Goal: find the pressure at which La2PdO4 (I4/mmm) has a mean nearest-neighbour distance of 2.2384 Å, within 0.0020 Å. We use PBE calculations in CP2K. The data set covers 0, 2, 4, 6 and 8 GPa and no other settings.

First run: at 0 GPa, 2.2547 Å. Because pressure usually brings the atoms closer together, a value that is too high calls for a move to 2 GPa. The run with 2 GPa gives 2.2460 Å. A straight line through the last two runs reaches the target at about 3.7 GPa. The nearest available setting is 4 GPa. It gives 2.2378 Å. The target is met within the tolerance. The search ends after three runs.